This section searches for the share of In replaced by Al at which In5Sb2As3 (Cm) has a Debye temperature of 338.4 K, within 6.0 K. The runs use PET-MAD-S 1.6 in UPET 0.3.1. Results are available for 0, 20, 60, 80 and 100 %, and nowhere in between.

The first run, at 60 %, gives 270.5 K.

At this point the value is too low. To find out which way to go, a run at 100 % is added, and it gives 334.4 K. That result is close enough to 338.4 K, and the search stops after two runs.